We search 13 crystals that contain bismuth for a mean nearest-neighbour distance of 2.73 Å within 0.04 Å, computing one candidate at a time with MACE-MPA-0 in MACE. The mean atomic mass is known for all candidates and appears in the following table.

| candidate | structure | mean atomic mass (u) |
|---|---|---|
| NbAg2BiO6 | R3 | 61.36 |
| In3Pd8Bi | P-6m2 | 117.07 |
| NbBiO4 | Cmmm | 60.98 |
| ZnSiBi2 | R3m | 127.86 |
| Ge2Bi2Se5 | Cm | 106.45 |
| BiVO4 | P4/nbm | 53.99 |
| Ga2BiAs | P-4m2 | 105.84 |
| LaAl2BiO6 | P4/nbm | 49.78 |
| CdBiS2Br | C2/m | 93.08 |
| Ca6SiBiN2 | Fm-3m | 50.55 |
| Bi2SbTe2S | P-3m1 | 137.83 |
| Ba3SrBiSb | Imm2 | 138.39 |
| BiSbTe3 | Immm | 142.71 |

We pick candidates with a simple rule that holds for crystals that contain bismuth: a higher mean atomic mass usually comes with a larger mean nearest-neighbour distance.

Ge2Bi2Se5 comes first, with a mean nearest-neighbour distance of 2.68 Å. Too low, so you choose In3Pd8Bi, whose mean atomic mass is higher at 117.07 u. The calculation gives 2.73 Å. That matches the target of 2.73 Å, and the search ends after two runs.